# The mean nearest-neighbour distance of Ni3Pt (Cu3Au type) as a function of shear strain between [110] and [001]

Calculations with MEAM, run in LAMMPS, were set up to find the shear strain between [110] and [001] at which the mean nearest-neighbour distance of Ni3Pt (Cu3Au type) reached 2.5445 Å, give or take 0.0020 Å. Only a fixed set of settings was available for the simulations: 0, +1.2, +2.4 and +3.6 %.

The first run, at 0 %, gave 2.5668 Å. An extreme setting opened the search and produced a value above the target. The next step therefore went the only way left, to +1.2 %, where the result was 2.5559 Å. The last two runs, joined by a straight line, pointed to roughly +2.5 %. At +2.4 %, the closest setting on offer, the result was 2.5450 Å. This matched 2.5445 Å closely enough, and the search was complete.